At which strain along [010] under uniaxial stress does Ni5Pt (P2/m) have a density of 11.333 g/cm³, within 0.004 g/cm³? We answer this question with PBE calculations in VASP. Our runs are limited to the settings 0, +0.75, +1.5 and +2.25 %.

The first run, at +0.75 %, gives 11.385 g/cm³. The current value is too high, and stretching a crystal usually lowers its density. The next setting is therefore +2.25 %. It returns 11.332 g/cm³. The result falls within the tolerance, so no further run is needed.